Candidates among films with (010) faces that contain arsenic for a required ionisation energy

An ionisation energy of 5.012 eV, within 0.020 eV, was sought among 10 films with (010) faces that contain arsenic by calculating one candidate at a time with PBEsol in VASP 6.6.1. For each candidate, the mean nearest-neighbour distance is known from previous calculations and is shown in the table below.

```
candidate         crystal structure    film  mean nearest-neighbour distance (Å)
Ga5As3P2(010)                    Cm   7.9 Å                                 2.37
Al5As4P(010)                     Cm   8.0 Å                                 2.40
LaAsTe(010)                    Pnma   4.1 Å                                 2.76
AlGa3As2P2(010)                  Cm   9.8 Å                                 2.37
GaIn4As4P(010)                 Imm2   8.4 Å                                 2.55
AlInAsP(010)                     Pm  14.3 Å                                 2.43
Al2Ga3Sb4As(010)                 Cm   8.6 Å                                 2.57
AlIn4Sb3As2(010)                 Cm   4.5 Å                                 2.60
Al6SbAsP4(010)                   Cm  17.9 Å                                 2.39
Al3Ga2As3P2(010)                 Cm   5.9 Å                                 2.38
```

In the search, use was made of the tendency, seen in earlier results for films with (010) faces that contain arsenic, of a larger mean nearest-neighbour distance to go mostly with a lower ionisation energy.

First, LaAsTe(010) was calculated, yielding an ionisation energy of 4.897 eV.

This result is too low, so a candidate with a smaller mean nearest-neighbour distance was taken next: AlIn4Sb3As2(010), with a mean nearest-neighbour distance of 2.60 Å. It gave 5.008 eV.

With this, the sought crystal was found after two runs in total.